We run UPET with PET-OMAD-S at several values of the biaxial strain in the (001) plane until the mean nearest-neighbour distance of Pt4Si3Ge (Pm) lies within 0.0004 Å of 2.4246 Å. The setup permits runs at -3, -1.5, 0, +1.5 and +3 %. No intermediate or further settings enter the calculation.

We begin with a run at -1.5 %. It gives 2.4265 Å.

The current value is too high. Since stretching a crystal usually moves its atoms apart, the search moves to -3 %, which gives 2.4249 Å.

This lies within the tolerance, and the search ends after two runs.